Here I determine the biaxial strain in the (0001) plane at which ScAlN2 (R-3m) reaches a volume per atom of 9.898 Å³, within 0.030 Å³, by calculation with PBEsol in VASP 6.6.1. I can only carry out calculations at -1.6, -0.8, 0, +0.8 and +1.6 % and at no other setting.

The first run, at 0 %, gives 9.758 Å³.

With the value too low, I use the fact that stretching a crystal usually gives it more volume and pick +1.6 % next. This gives 10.012 Å³.

A linear estimate from the last two runs puts the target at about +0.88 %. I use the nearest setting, +0.8 %, and obtain 9.885 Å³.

With this I have met the target of 9.898 Å³ after three runs.